### Screening crystals that contain hafnium for a specified Debye temperature

Among 11 crystals that contain hafnium, one with a Debye temperature of 382.3 K, within 7.0 K, was to be found. Candidates were calculated one at a time with PET-OMat-S in UPET.

From earlier calculations, the following values of volume per atom are available for the candidates:

| candidate | volume per atom (Å³) |
|---|---|
| Hf5SnN6 (C2/m) | 12.379 |
| Hf2Nb3N5 (P-6m2) | 11.416 |
| Hf4Cr2CN (P-3m1) | 15.646 |
| HfNbVMoO8 (P2) | 13.401 |
| HfTiS4 (Pc) | 18.733 |
| HfCoF6 (Fm-3m) | 16.616 |
| HfTiRu3 (P4mm) | 15.734 |
| HfWB (P3m1) | 14.835 |
| ZrHf3N4 (Cmmm) | 11.773 |
| Hf3WSi8 (Amm2) | 15.848 |
| Hf6AlSn (Pm-3) | 21.232 |

Among crystals that contain hafnium, earlier results indicate that the Debye temperature is mostly lower where the volume per atom is larger. This served as a guide in the search. For HfTiS4, the first candidate, the Debye temperature came out as 349.4 K. Too low, so the search moved to a smaller volume per atom, choosing HfCoF6 at 16.616 Å³. It gave 352.9 K. To bring the result up, Hf4Cr2CN was taken next, as its volume per atom of 15.646 Å³ is smaller. It gave 336.5 K. The rule of thumb did not hold for Hf4Cr2CN: its result lies further from the target. So more than the volume per atom counts, and further candidates were calculated. To bring the result up, HfWB was taken next, as its volume per atom of 14.835 Å³ is smaller. It gave 318.1 K. The result for HfWB moved away from the target, against the rule of thumb, so the volume per atom is not all that counts. The search was continued. To bring the result up, HfNbVMoO8 was taken next, as its volume per atom of 13.401 Å³ is smaller. It gave 386.4 K. This lies within the tolerance, and the search was stopped after five runs, with this crystal as the result.